To identify which of 10 crystals that contain lithium has a mean nearest-neighbour distance of 2.8581 Å within 0.0300 Å, we compute the mean nearest-neighbour distance of individual candidates sequentially with optB88-vdW in VASP.

The table below lists the previously known mean atomic mass of each candidate.

```
candidate	structure	mean atomic mass (u)
LiAl2Ir	Heusler	63.28
Li2NbBiO6	R3	41.18
NaLiNb2O6	R3	31.17
Li2NbSbO6	R3	32.45
Li2S	antifluorite	15.31
LiB	P6_3/mmc	8.88
KLiNb2O6	R3	32.78
Li3In2	R-3m	50.09
Li3As	Fm-3m	23.94
Li3Sb	Fm-3m	35.65
```

Earlier results for crystals that contain lithium show that those with a higher mean atomic mass mostly also have a larger mean nearest-neighbour distance. This tendency guides the choice of candidates.

Calculation of the mean nearest-neighbour distance of LiB, the first candidate, gives 1.9347 Å. The value lies below the target. The next candidate, Li3In2, has a higher mean atomic mass of 50.09 u and gives 2.8464 Å. This identifies the crystal sought, and no further candidates need to be examined.